Target for this search: a minimum direct gap of 5.447 eV for BaHf2O5 (C2/m), within 0.010 eV, set by choosing the strain along [010] under uniaxial stress. The runs are done with HSE06@PBE in GPAW 26.7.0. These results rest on structures relaxed earlier with PBEsol. The available settings are 0, +0.75, +1.5 and +2.25 %, and runs at settings in between are not possible.

A first run at 0 % comes out at 5.685 eV. Starting from an end setting gave a result that is too high. The search therefore proceeds in the one direction left open, to +1.5 %, where the result is 5.524 eV. Using a straight line through the two latest results gives about +2.22 %, and the run at +2.25 %, the nearest setting, gives 5.445 eV. With this result inside the tolerance, no further runs are needed.